Screening sheets that contain hydrogen by effective electron mass

The question is which of 8 sheets that contain hydrogen has an effective electron mass of 0.747 mₑ, within 0.030 mₑ. The effective electron mass is calculated with rev-vdW-DF2 in VASP 6.6.1, one candidate at a time. For each candidate the band gap is already known from earlier calculations, and these values are collected in the following table.

| candidate | form | band gap (eV) |
|---|---|---|
| CdH2O2 | single layer | 2.1 |
| NiH2O2 | 2 layers | 0.8 |
| LiH2NO3 | single layer | 2.5 |
| Si3H | single layer | 0.9 |
| GeH | 2 layers | 0.9 |
| As3H5O10 | 2 layers | 3.2 |
| ScHO2 | 2 layers | 3.9 |
| MgH2O2 | 2 layers | 3.1 |

Within sheets that contain hydrogen, previous results suggest that a larger band gap usually comes with a larger effective electron mass, so the band gap serves as a guide.

Starting with LiH2NO3, the calculation gives 3.098 mₑ. As the result is too high, the search moves to a smaller band gap and takes NiH2O2 (0.8 eV), which comes out at 0.758 mₑ. The calculation for NiH2O2 gives 0.758 mₑ, close enough to 0.747 mₑ. In all, two runs were needed.